Finding a target bulk modulus among crystals of space group Cmcm that contain oxygen

Which of 8 crystals of space group Cmcm that contain oxygen has a bulk modulus of 63.5 GPa, within 2.0 GPa? The bulk modulus is calculated for one candidate at a time with r2SCAN in VASP.

Earlier calculations give the formation energy of each candidate. They are listed below.

| candidate | formation energy (eV/atom) |
|---|---|
| CdSO4 | -1.56 |
| ScVO4 | -3.16 |
| VAlO4 | -2.88 |
| MgVO3 | -2.86 |
| VInO4 | -2.31 |
| TiAl2O5 | -3.35 |
| VGaO4 | -2.36 |
| MgSO4 | -2.15 |

Earlier data on crystals of space group Cmcm that contain oxygen link the formation energy to the bulk modulus. A higher formation energy there mostly means a lower bulk modulus. This directs the search.

The first run is for VInO4. Its bulk modulus is 87.9 GPa. Above the target. The search turns to MgSO4, whose formation energy is -2.15 eV/atom, a higher value. Its result is 79.9 GPa. This is too high. A crystal with a higher formation energy is next: CdSO4, with -1.56 eV/atom. It gives 63.4 GPa. The target is met by CdSO4, whose value is 63.4 GPa.